## Pressure needed for a given band gap in HfMoO5 (I4mm)

At what pressure is the band gap of HfMoO5 (I4mm) equal to 1.048 eV, within 0.006 eV? PBEsol calculations in VASP give the answer. The search is limited to 0, 2.5, 5 and 7.5 GPa, as runs at other settings are not possible.

Starting at 0 GPa gives 0.934 eV.

Starting at the extreme setting left a value that is too low. Every remaining setting lies on one side. The next run uses 5 GPa and gives 1.005 eV.

A straight line through the last two runs reaches the target at about 8.0 GPa. The nearest available setting is 7.5 GPa, which gives 1.050 eV.

The result lies within the tolerance, so no further run is needed.

Below are the runs in sequence, as described above.

```
pressure (GPa)  band gap (eV)
0                       0.934
5                       1.005
7.5                     1.050
```